**Screening crystals that contain tin for a target maximum zone-centre phonon frequency without LO shift**

This entry searches 16 crystals that contain tin for a maximum zone-centre phonon frequency without LO shift of 365.88 cm⁻¹ within 30.00 cm⁻¹, calculating one candidate at a time by PET-OMat-S in UPET 0.3.1.

From earlier calculations, the candidates have the volumes per atom shown here.

| candidate | volume per atom (Å³) |
|---|---|
| CdSnTeSe (R3m) | 28.552 |
| Nb2NiSnO8 (C2/m) | 14.229 |
| AlSn3N (Pm-3m) | 21.754 |
| VSnS4 (Cmmm) | 21.018 |
| Cd3SnO4 (P3m1) | 17.414 |
| Ti5SnN6 (C2/m) | 10.180 |
| MoSnO4 (I4_1md) | 12.284 |
| Ge3Sn (P-3m1) | 27.029 |
| Y2ZnSnS6 (P-6m2) | 24.349 |
| Mn3Fe3Sn2N2 (P-4m2) | 12.141 |
| Ti2V2Si3Sn (Pm) | 15.493 |
| NbSiSnC (Cm) | 16.605 |
| ZrFe2Sn2 (I4/mmm) | 18.927 |
| GeSnTe2 (P4/mmm) | 30.052 |
| Sn4SeS7 (R3m) | 24.671 |
| SnC (rock salt) | 13.722 |

The choice is guided by a trend seen earlier for crystals that contain tin. Where the volume per atom is larger, the maximum zone-centre phonon frequency without LO shift is mostly lower. Beginning with GeSnTe2, I get 87.68 cm⁻¹. That is too low, so I turn to a crystal with a smaller volume per atom: Y2ZnSnS6, whose volume per atom is 24.349 Å³. It gives 343.24 cm⁻¹. So this is the crystal the search was meant to find.